**The Young's modulus of crystals that contain arsenic: selection of a crystal with the wanted value**

The search covers 12 crystals that contain arsenic, with a target Young's modulus of 165.8 GPa and a tolerance of 5.0 GPa. Calculations are made with MACE-MPA-0 in MACE 0.3.16, one candidate at a time.

The volume per atom of each candidate is known from earlier calculations and is listed below.

| candidate | volume per atom (Å³) |
|---|---|
| CoCuSbAs (P3m1) | 16.53 |
| GaIn5As2N4 (Cm) | 18.78 |
| NbAsO4 (Cmmm) | 12.47 |
| Al3In2As5 (Imm2) | 25.58 |
| In3AsP2 (I-4m2) | 27.61 |
| AlGaInSb2As (C2) | 29.62 |
| In3As2P (Imm2) | 28.53 |
| In3SbAs2 (P3m1) | 31.88 |
| Bi2SbAs5Te6 (Pm) | 29.98 |
| In2CdGeAs4 (I-42m) | 28.11 |
| Ga2InSbAs2 (I-4m2) | 27.83 |
| Hf3CoRu2As3 (Amm2) | 15.87 |

In choosing among the candidates, use is made of the observation that, for crystals that contain arsenic, a larger volume per atom mostly goes with a lower Young's modulus.

The first candidate is Al3In2As5, with a Young's modulus of 72.6 GPa.

Since the value is too low, NbAsO4 is calculated next for its smaller volume per atom of 12.47 Å³. The result is 167.4 GPa.

The crystal sought is thus identified after two runs.